Target: a minimum direct gap of 1.3 eV, within 0.1 eV. Candidates: 12 crystals that contain lead. Each is calculated in turn with PBEsol in FLEUR. Each crystal structure was first relaxed with r2SCAN. The present values were calculated afterwards. Known mean atomic masses of the candidates:

```
candidate,mean atomic mass (u)
Pb4TeSe3 (Cmmm),149.16
HfAl2PbO6 (I-42m),53.56
CdPbSeS (P3m1),107.66
TiPbSO2 (P4/mmm),63.83
Pb3TeSe2 (P-3m1),151.19
PbBrCl (P4/nmm),107.52
Pb4TeSe2S (C2/m),143.30
Si2PbC3 (P6_3mc),49.90
Pb2SeS (P4/mmm),131.36
CsPbIBr2 (P4/mmm),125.36
Ge2PbTe3 (Immm),122.54
Ba2SrHf4PbO12 (I4/mmm),73.77
```

For crystals that contain lead, earlier results link the mean atomic mass to the minimum direct gap. A higher mean atomic mass mostly means a smaller minimum direct gap. Candidates are chosen accordingly.

The first candidate is Pb3TeSe2. Its minimum direct gap comes out as 0.5 eV. The result falls short. The search moves to a lower mean atomic mass. The candidate is CsPbIBr2, at 125.36 u. The result is 1.4 eV. Its value meets the target of 1.3 eV within the tolerance. The search stops with this crystal.